A target density among crystals that contain sulfur

Task: among 9 crystals that contain sulfur, find one whose density is 4.489 g/cm³, within 0.060 g/cm³. Candidates are computed one after another. We use r2SCAN in VASP. For every candidate, the mean atomic mass is already known. It is listed below.

```
candidate            mean atomic mass (u)
ZrWSn2S8 (C2/m)                        64
ZrWSn2Se4S4 (C2/m)                     80
Zr3HfS8 (Amm2)                         59
Cd5Se4S (Immm)                         91
Mg5Hg3SeS7 (P3m1)                      64
Mg3Cd3Te4S2 (Pm)                       82
Cs2Pd2PtS4 (Fmmm)                      89
Mg3Zn3Se4S2 (P-4m2)                    54
MgS2 (C2/m)                            29
```

Earlier results for crystals that contain sulfur show a pattern. Those with a higher mean atomic mass mostly have a higher density. This guides the choice.

1. Mg3Zn3Se4S2 is calculated first. Its density is 3.861 g/cm³.
2. The value is too low. We choose ZrWSn2S8, whose mean atomic mass is higher, at 64 u. It returns 4.525 g/cm³.

That is the crystal we wanted. The search took two runs.